The goal is a crystal with an ionisation energy of 5.847 eV. A deviation of up to 0.050 eV is accepted. There are 9 films that contain silver to choose from. We calculate them one by one with PBE in VASP. A separate relaxation with PBEsol gave the crystal structures used here.

The following table lists the band gap of the candidates. All values come from earlier calculations.

| candidate | crystal structure | film | band gap (eV) |
|---|---|---|---|
| RbHfAgTe3(010) | P2_1/m | 8.3 Å | 1.18 |
| AgCl(10-10) | wurtzite | 14.5 Å | 1.50 |
| LiAgSe(100) | P2_1 | 12.3 Å | 1.35 |
| AgGaS2(110) | I-42d | 4.0 Å | 2.50 |
| AgBr(11-20) | wurtzite | 4.4 Å | 2.15 |
| CuAgS(100) | Cmcm | 5.9 Å | 1.69 |
| LiAg2Br3(100) | Cmmm | 8.4 Å | 1.00 |
| Ag8SeO3(111) | – | 11 Å, Se at the surface | 0.67 |
| YAgTe2(100) | P-42_1m | 17.3 Å | 0.67 |

Earlier results for films that contain silver show that those with a larger band gap mostly have a higher ionisation energy. This guides the choice of candidate.

The search begins with RbHfAgTe3(010), which gives an ionisation energy of 4.606 eV. This lies below the target. We therefore try AgGaS2(110), whose band gap is larger, at 2.50 eV. Its result is 6.293 eV. A straight line through the last two results puts the target at a band gap of about 2.15 eV. Of the crystals left, AgBr(11-20) comes nearest, with 2.15 eV. It gives 5.828 eV. This is the crystal that was looked for. The search took three runs.